### Search among sheets that contain bromine for a target minimum direct gap

Among 8 sheets that contain bromine, one with a minimum direct gap of 3.8 eV, within 0.1 eV, was sought. Each candidate was calculated in turn with r2SCAN+D3(BJ) in the unnamed code.

Earlier calculations had already given the mean nearest-neighbour distance of every candidate. These values are listed below.

```
candidate                   form  mean nearest-neighbour distance (Å)
BiBrO                   3 layers                                 2.61
TiPBr                   2 layers                                 2.49
CdBr2       parallel, Br over Cd                                 2.78
IrBr3               single layer                                 2.49
AuBr                    5 layers                                 2.47
NbBr2O                  2 layers                                 2.22
Nb2SeS3Br4          single layer                                 2.43
Ti4BrN4Cl3              2 layers                                 2.16
```

The candidates were ordered using earlier results for sheets that contain bromine: in those, a larger mean nearest-neighbour distance mostly meant a larger minimum direct gap.

For Nb2SeS3Br4, the first candidate, the minimum direct gap came out as 1.7 eV. Since the value fell short of the target, CdBr2, with its larger mean nearest-neighbour distance of 2.78 Å, was taken next, giving 3.8 eV. This one fell within the tolerance and was taken as the result of the search for 3.8 eV.